At which strain along [100] under uniaxial stress does the minimum direct gap of SiGe3O8 (C2/m) equal 2.377 eV, within 0.006 eV? PBE calculations in FLEUR are used to answer this. Structural relaxation had been carried out beforehand with PBEsol. Runs are available at -2.4, -1.6, -0.8 and 0 % and at no intermediate or further settings.

The first calculation is done at 0 % and gives 2.348 eV. The first run used a setting at one end of the available range, and the result was too low. Only settings on one side are therefore left, and −0.8 % was run next. It gave 2.380 eV. Since this is close enough to 2.377 eV, the search is complete. By interpolation between the runs, the value 2.377 eV corresponds to about −0.725 %.